**Which of the crystals of space group Cmmm has the mean nearest-neighbour distance we want?**

The search here runs through 11 crystals of space group Cmmm, looking for a mean nearest-neighbour distance of 1.93 Å within 0.03 Å. Each candidate is calculated in turn with PET-OMat-S, using UPET. Known values of mean atomic mass for all candidates are collected below.

| candidate | mean atomic mass (u) |
|---|---|
| V3Mn | 52 |
| TaNb2W3 | 153 |
| ZrTi2NbSi4 | 49 |
| Mo5B6 | 50 |
| Fe7NiPt8 | 126 |
| Pb3Te2S | 151 |
| TaV4FeO12 | 35 |
| BaPd3O4 | 65 |
| Hf3Nb2WN6 | 82 |
| Sr3HfSn2S9 | 64 |
| Fe4Co5Pt | 71 |

Previous results offer a hint for crystals of space group Cmmm: where the mean atomic mass is higher, the mean nearest-neighbour distance is mostly larger too.

The first candidate is V3Mn, and its mean nearest-neighbour distance comes out as 2.46 Å. Since the value is above the target, TaV4FeO12 follows, its mean atomic mass of 35 u being lower. It returns 1.94 Å. This is the crystal the search was looking for, found after two runs.